The question was at which share of Cl replaced by Br the lattice parameter a of KCl (CsCl type) reached 3.955 Å, within 0.010 Å. It was answered with r2SCAN+D4 calculations in VASP 6.6.1. Runs were available for 0, 25, 50, 75 and 100 %, and only for these.

A first run was made at 75 %. It gave 3.910 Å. A second run was made at 50 %, because the value was too low and one run did not show the direction. This run gave 3.861 Å.

From the last two runs, a linear estimate placed the target near 98 %. Since 100 % was the closest available setting, it was used, giving 3.954 Å. The search ended here, since the result was within the tolerance.